# Which of the crystals that contain bismuth has the band gap I am after

Using PBE0@PBE in GPAW 26.7.0, I compute the band gap of one candidate after another among 11 crystals that contain bismuth until one is at 2.782 eV to within 0.100 eV. I used structures relaxed beforehand with r2SCAN.

Candidates with their mean atomic mass, known in advance:

| candidate | mean atomic mass (u) |
|---|---|
| Cs2AgBiCl6 (Fm-3m) | 79.54 |
| Ca2TaBiO6 (C2/m) | 56.61 |
| LaPb2BiO6 (R-3) | 85.83 |
| Sr2TaBiO6 (R-3) | 66.12 |
| TaSn2BiO6 (R-3) | 72.33 |
| AgBiI4 (Imma) | 137.41 |
| TaPb2BiO6 (R-3) | 90.03 |
| KBiS2 (R-3m) | 78.05 |
| Ge2Bi2Te3S2 (Cm) | 112.24 |
| SnPbBi2Cl2O4 (Amm2) | 87.88 |
| TlBiS2 (R-3m) | 119.37 |

From what I have seen before for crystals that contain bismuth, the band gap tends to fall as the mean atomic mass rises. I pick candidates on that basis.

I started with Ca2TaBiO6 and got 4.238 eV. Too high. I moved to TaPb2BiO6, whose mean atomic mass is higher (90.03 u), and got 3.591 eV. Linear estimate: mean atomic mass about 131.82 u. Nearest remaining: AgBiI4, 137.41 u. Result: 2.686 eV. That matches 2.782 eV within tolerance, so I have my crystal.